Out of 17 crystals that contain palladium, the aim was to find one with a transverse speed of sound of 1.40 km/s, allowing 0.06 km/s. Candidates were calculated one after another with PET-OMat-S in UPET.

Each candidate's mean nearest-neighbour distance had been calculated earlier. The values were as follows.

```
candidate              mean nearest-neighbour distance (Å)
CoNiPdRu (Pmmm)                                      2.578
Cu7Pd (Fm-3m)                                        2.594
Co2Ni3PdRu2 (Pmm2)                                   2.548
Pd4Se7S (R3)                                         2.451
SrZnPdGe2 (I-4m2)                                    2.733
NiPdPtRu (Pmmm)                                      2.696
InAu2Pd (P4/mmm)                                     2.919
TiPdGe (half-Heusler)                                2.580
Fe3PdIr3 (R3)                                        2.605
PdPt3Si4 (P-1)                                       2.436
ZrPdTe2S2 (P2/m)                                     2.611
NiAg2Pd (Pmmm)                                       2.735
InPd6Sn (Fm-3m)                                      2.855
Ni3Pd3C2 (C2)                                        1.953
Na4PdPtAs4 (C2/m)                                    2.744
ZnPdO2 (R-3m)                                        1.969
Pd3Pt2 (C2/m)                                        2.771
```

Among crystals that contain palladium, earlier results showed that the transverse speed of sound was mostly lower where the mean nearest-neighbour distance was larger. The search followed this trend.

The search started with NiAg2Pd. Its transverse speed of sound was 1.92 km/s.

Being too high, the result led to the choice of InAu2Pd, a crystal with a larger mean nearest-neighbour distance of 2.919 Å, which yielded 1.35 km/s.

This crystal met the target within the tolerance, and the search ended after two runs.